Target: band gap equal to 2.1 eV within 0.1 eV, among 8 crystals that contain barium. Method revPBE, code PySCF, one candidate per run. Before these calculations, all crystal structures were relaxed with LDA. For guidance, the known mean atomic mass of every candidate is listed below.

| candidate | structure | mean atomic mass (u) |
|---|---|---|
| BaSnO3 | cubic perovskite | 61 |
| Ba2AgAuBi2 | P-6m2 | 166 |
| BaPbO3 | cubic perovskite | 79 |
| Ba2TiSnO6 | Fm-3m | 54 |
| BaTiO3 | R3m | 47 |
| BaZrO3 | cubic perovskite | 55 |
| Ba2AgAuAs2 | P-6m2 | 122 |
| Ba2AgAuSb2 | P-6m2 | 137 |

Among crystals that contain barium, a higher mean atomic mass has mostly gone with a smaller band gap in earlier results, so the search uses that.

1. First candidate: Ba2AgAuSb2, with a band gap of 0.0 eV.
2. The result is too low. BaSnO3, whose mean atomic mass is 61 u and so lower, gives 0.9 eV.
3. Since the value is too low, a lower mean atomic mass is needed. BaTiO3, with 47 u, gives 2.1 eV.

That is close enough to 2.1 eV to be within the tolerance, so this crystal is the one sought.